**AuSn (NiAs type): finding the strain along [11-20] under uniaxial stress that gives the wanted transverse strain**

The question is at what strain along [11-20] under uniaxial stress the transverse strain of AuSn (NiAs type) reaches -0.4 %, to within 0.1 %. It is answered by calculations with PET-MAD-S 1.6 in UPET. For reference, the available settings are -2, -1, +1 and +2 %, and no others.

The first run, at -1 %, gives 0.4 %. +2 % was chosen next because a crystal that is stretched in one direction usually shrinks across it and the last value was too high. It comes out at -0.8 %. Drawing a straight line through the last two points puts the target near +1.0 %. We run the nearest available setting, +1 %, and get -0.4 %. Inside the tolerance, so no further runs are needed. Three runs in all.

Table of runs below, listed in the order they were carried out.

```json
[
  {"strain (%)": -1, "transverse strain (%)": 0.4},
  {"strain (%)": 2, "transverse strain (%)": -0.8},
  {"strain (%)": 1, "transverse strain (%)": -0.4}
]
```